Adjusting pressure to reach a target density for CeIr5 (P6/mmm)

The aim here is to find the pressure for which CeIr5 (P6/mmm) has a density of 18.792 g/cm³, to within 0.060 g/cm³. Calculations were carried out with the unnamed plane-wave code at the PBEsol level. Runs are available at 0, 5, 10, 15 and 20 GPa and at no other settings.

The first run, at 20 GPa, gives 19.067 g/cm³.

Because pressure raises the density, a result that is too high points towards 10 GPa. The calculation at that setting gives 18.500 g/cm³.

A straight line through the last two runs reaches the target at about 15.1 GPa. The nearest available setting is 15 GPa, which gives 18.791 g/cm³.

This lies within the tolerance, and the search ends here.